Problem: which of 16 crystals with the Heusler structure has a Debye temperature of 275.6 K, within 10.0 K? I calculate the Debye temperature with PET-MAD-S 1.6 in UPET, one candidate at a time. I use the known mean atomic mass of the candidates, given in the following table.

| candidate | mean atomic mass (u) |
|---|---|
| LaCdHg2 | 163 |
| Sc2ZnPd | 65 |
| Ba2AuP | 126 |
| TaNbMo2 | 116 |
| TiNbMo2 | 83 |
| Ca2AuP | 77 |
| LaTlHg2 | 186 |
| LiAlAg2 | 62 |
| TiTaNb2 | 104 |
| NbWMo2 | 117 |
| RuWGe2 | 108 |
| Ru2SiGe | 76 |
| Al2RhRu | 64 |
| LiIn2Ru | 84 |
| LiIn2Pt | 108 |
| Al2CoRu | 53 |

In earlier results for crystals with the Heusler structure, the Debye temperature is mostly lower when the mean atomic mass is higher. This tells me which candidate to try.

1. My first choice is Ba2AuP, which gives 191.6 K.
2. The result is below the target. Next I try TiTaNb2, whose mean atomic mass is lower (104 u), and obtain 184.2 K.
3. The value for TiTaNb2 moved the wrong way. The mean atomic mass is clearly not the only thing that counts, and I continue. Since that falls short, I pick Ca2AuP, with the lower mean atomic mass of 77 u. Its result is 272.1 K.

With this I have found the crystal for the target of 275.6 K after three runs.